Calculations with PBEsol+D3(BJ) in SIESTA were used to find at which biaxial strain in the (11-20) plane the minimum direct gap of MgSe (wurtzite) came to 2.38 eV, within 0.03 eV. The crystal structures had been relaxed with PBEsol before these calculations. The settings open to the runs were limited to 0, +1.5, +3 and +4.5 %.

The first run, at 0 %, gave 2.67 eV. The value from the first run, made at the edge of the available settings, was too high. This left settings on one side only. +3 % came next and gave 2.37 eV.

Since this lay within the tolerance, the search was complete. Between the runs, interpolation gave about +2.90 % as the setting for exactly 2.38 eV.